We look for a crystal with a minimum direct gap of 1.63 eV, allowing 0.08 eV, among 11 crystals that contain tin. One candidate at a time is calculated with r2SCAN+D3(BJ) in GPAW 26.7.0. The table below lists the mean nearest-neighbour distance of each candidate, taken from earlier calculations.

```
candidate,structure,mean nearest-neighbour distance (Å)
SnSeS,R3m,2.67
ZrSn3Se4S4,P-3m1,2.63
GeSnSe3S,Pm,2.54
SnPbBr6,P312,2.68
SnO2,Fd-3m,1.90
ZrSn3Se8,P-3m1,2.70
SnS2,Fd-3m,2.57
NaSnP,P6_3mc,2.71
SnS2,I-42d,2.40
SnCl4,P2/c,2.39
GeSn2Se6,P-31m,2.60
```

To choose among the candidates, we use what earlier results for crystals that contain tin show: a larger mean nearest-neighbour distance mostly comes with a smaller minimum direct gap. First calculated is SnPbBr6, and the result is 2.10 eV. Since the result lies above the target, we turn to a crystal with a larger mean nearest-neighbour distance. This is NaSnP, at 2.71 Å, and it gives 1.66 eV. That is within the tolerance of the target, and this crystal is the one we wanted.